The task is to find, among 10 crystals that contain titanium, one with an elastic constant C33 of 394.28 GPa, within 10.00 GPa. Candidates are calculated one by one with PET-OMat-S in UPET. The table lists the mean nearest-neighbour distance of each candidate from earlier calculations.

```
candidate  structure  mean nearest-neighbour distance (Å)
Zr2HfTiN4     P4/mmm                               2.2557
Zr6TiN7         R-3m                               2.2685
Ti2AlCo       P4/mmm                               2.6400
Ti4VC5          R-3m                               2.1408
TiNbWC2          R3m                               2.1459
Ti4Cr2CN       P-3m1                               2.2577
Ti3NbN4       P4/mmm                               2.1139
RbTi2PC         P4mm                               2.3763
Ti2AuPt       P4/mmm                               2.7981
Ti2CuRu         P4mm                               2.5950
```

Earlier results for crystals that contain titanium show that a larger mean nearest-neighbour distance mostly goes with a lower elastic constant C33. This guides the choice among these candidates. The search begins with Ti4VC5. The result is 460.94 GPa. Above target. We move to a larger mean nearest-neighbour distance and calculate Zr2HfTiN4, at 2.2557 Å. This gives 497.41 GPa. Contrary to the rule of thumb, Zr2HfTiN4 moved the result away from the target. The mean nearest-neighbour distance does not account for everything. More candidates follow. Since the result is too high, the next choice is RbTi2PC, with a larger mean nearest-neighbour distance of 2.3763 Å. The calculation gives 63.99 GPa. The last two results, joined by a straight line, suggest a mean nearest-neighbour distance of about 2.2844 Å. Next is Zr6TiN7, whose mean nearest-neighbour distance of 2.2685 Å comes nearest. It gives 387.57 GPa. This is within the tolerance. The search is complete.